One by one, 12 crystals with the spinel structure can be calculated with MACE-MPA-0 in MACE 0.3.16. The question is which of them has a shear modulus of 28 GPa, within 2 GPa. The table shows the mean nearest-neighbour distance for every candidate, taken from earlier calculations.

| candidate | mean nearest-neighbour distance (Å) |
|---|---|
| V2HgS4 | 2.46 |
| CaLu2S4 | 2.69 |
| MgCr2O4 | 2.00 |
| SiSn2N4 | 1.93 |
| CaNi2Se4 | 2.53 |
| FeCo2S4 | 2.16 |
| MgCr2Se4 | 2.56 |
| La2CdS4 | 2.72 |
| CaFe2Se4 | 2.51 |
| Lu2ZnS4 | 2.48 |
| Cd2SnO4 | 2.10 |
| Lu2CdS4 | 2.61 |

Earlier results for crystals with the spinel structure show that those with a larger mean nearest-neighbour distance mostly have a lower shear modulus. This guides the choice of the next candidate. For Cd2SnO4, the first candidate, the result is 34 GPa. The value is above the target, so the next choice is FeCo2S4, with a larger mean nearest-neighbour distance of 2.16 Å, and it gives 64 GPa. Here the rule of thumb fails: FeCo2S4 takes the result away from the target. Clearly the mean nearest-neighbour distance is not the whole story, and the search goes on. Since the result is too high, the search turns to Lu2ZnS4, whose mean nearest-neighbour distance is larger at 2.48 Å. Its result is 30 GPa. That is close enough to the target to end the search, after three runs, with this crystal.